Setting the density of Pd3Pt2Ge2Sn3 (P3m1) by pressure

The aim here is to find the pressure at which Pd3Pt2Ge2Sn3 (P3m1) has a density of 10.391 g/cm³, give or take 0.030 g/cm³. Each run uses r2SCAN in VASP 6.6.1. Runs can be done only at 0, 2, 4 and 6 GPa, and at no other settings.

The search opens with a run at 0 GPa. The result is 9.987 g/cm³.

So far the result is too low, and pressure raises the density. That points to 4 GPa, and the run there gives 10.372 g/cm³. Close enough to 10.391 g/cm³, so no further runs are needed.